Searching among crystals of space group P-6 that contain silicon for a given lattice parameter c

Using PBE in CP2K, we calculate the lattice parameter c of 12 crystals of space group P-6 that contain silicon one at a time until one reaches 3.488 Å, within 0.040 Å. The table below gives the mean atomic mass of each candidate, which is already known.

```json
[
  {"candidate": "Si3Ge3N8", "mean atomic mass (u)": 29.6},
  {"candidate": "Pd6Si2Ge", "mean atomic mass (u)": 85.3},
  {"candidate": "Ta3Pt3SiGe2", "mean atomic mass (u)": 144.6},
  {"candidate": "CdW6SiSe6", "mean atomic mass (u)": 122.7},
  {"candidate": "Ta3Co3SiGe2", "mean atomic mass (u)": 99.2},
  {"candidate": "Ta3Ru3SiGe2", "mean atomic mass (u)": 113.3},
  {"candidate": "Ni3Ir3Si2Ge", "mean atomic mass (u)": 97.9},
  {"candidate": "TiPt6Si2", "mean atomic mass (u)": 141.6},
  {"candidate": "Ta3Ni3SiGe2", "mean atomic mass (u)": 99.1},
  {"candidate": "Ta3Ir3SiGe2", "mean atomic mass (u)": 143.7},
  {"candidate": "ZnW6SiSe6", "mean atomic mass (u)": 119.3},
  {"candidate": "Ti3Co3SiGe2", "mean atomic mass (u)": 54.9}
]
```

To decide which candidate to try, we rely on earlier results for crystals of space group P-6 that contain silicon, in which those with a higher mean atomic mass mostly also have a larger lattice parameter c. The search starts with Ta3Ni3SiGe2, for which the result is 3.746 Å. That is too high, so the next candidate should have a lower mean atomic mass: Ni3Ir3Si2Ge, with 97.9 u, which gives 3.693 Å. The value is too high. A lower mean atomic mass should help, so we take Pd6Si2Ge, whose mean atomic mass is 85.3 u, and obtain 3.497 Å. The search is thus finished after three runs, since this crystal is the one we set out to find.